At what biaxial strain in the (0001) plane does the volume per atom of HgS (P6_3mc) reach 26.79 Å³, within 0.03 Å³? We answer this with PET-MAD-S 1.6 calculations in UPET 0.3.1. Keep the available settings in mind. They are 0, +0.75, +1.5 and +2.25 %, and nothing in between.

At 0 %, the first run gives 26.15 Å³. With the value too low, we look to what we know: stretching a crystal usually gives it more volume. This points to +1.5 %, which gives 26.55 Å³.

Using a straight line through the last two runs, we expect the target near +2.40 %. The closest setting is +2.25 %, and it gives 26.77 Å³. The search ends here, after three runs, since this result meets the target within the tolerance.

All the runs above are gathered in the next table. The order is the order in which they were run.

| strain (%) | volume per atom (Å³) |
|---|---|
| 0 | 26.15 |
| 1.5 | 26.55 |
| 2.25 | 26.77 |